## The density of crystals that contain antimony and the search for a match

Calculations with PBEsol, run in VASP 6.6.1, are used here to find which of 9 crystals that contain antimony has a density of 3.96 g/cm³, within a tolerance of 0.20 g/cm³, testing one candidate at a time. The following table shows the mean atomic mass of each candidate, a property available before the search begins.

| candidate | structure | mean atomic mass (u) |
|---|---|---|
| Mg2In4SbAs | Cc | 88 |
| In2Au2SnSb | Pmm2 | 144 |
| In6Sb2AsP3 | P31m | 92 |
| YSnSbS4 | I-4m2 | 65 |
| K5Ba2Sb3 | I4/mmm | 84 |
| Ga4BiSb3 | Pmm2 | 107 |
| In2Ag2Au3Sb3 | C2/m | 140 |
| GaIn5SbP5 | Pmm2 | 77 |
| RbSbF6 | R-3 | 40 |

For crystals that contain antimony, earlier results suggest a useful rule: where the mean atomic mass is higher, the density is mostly higher too. This helps decide which candidate to try. We start with Mg2In4SbAs. Its density is 5.95 g/cm³. The result is above the target. Turning to a crystal with a lower mean atomic mass, we pick YSnSbS4 (65 u) and get 4.46 g/cm³. The last result lies above the target, which calls for a lower mean atomic mass. The candidate RbSbF6, at 40 u, yields 4.04 g/cm³. The target of 3.96 g/cm³ has now been reached closely enough, and this crystal ends the search after three runs.